Among 14 crystals of space group Cm, the aim is to find a crystal with a band gap of 2.77 eV, within 0.10 eV. Each candidate is calculated in turn, using PBEsol0 in VASP. The structures used here were relaxed beforehand with r2SCAN, a separate method from the one used for the properties.

The following table lists the known mean atomic mass of each candidate.

| candidate | mean atomic mass (u) |
|---|---|
| YScIn4N6 | 56.43 |
| AlIn2As2P | 72.91 |
| YScInN3 | 48.45 |
| AlGaIn2Sb4 | 101.67 |
| ScAl2Ga2InN6 | 36.44 |
| ScAl4Ga3N8 | 29.63 |
| GaIn4Sb2As3 | 99.73 |
| YAl4Ga3N8 | 32.38 |
| AlGaIn2As4 | 78.25 |
| MgZn2Te3 | 89.64 |
| ScAl2Ga3N6 | 32.68 |
| YScAl4N6 | 27.15 |
| Al4Ga3InN8 | 34.00 |
| ScAlIn2N4 | 44.70 |

Earlier results for crystals of space group Cm indicate that a higher mean atomic mass mostly goes with a smaller band gap, and the workflow uses this to choose among the candidates.

Beginning with ScAlIn2N4, the workflow obtains a band gap of 3.02 eV. With the last result too high, YScInN3 is chosen next for its higher mean atomic mass of 48.45 u. Its calculation gives 2.68 eV. The result matches the target of 2.77 eV within the tolerance, so the search stops with this crystal.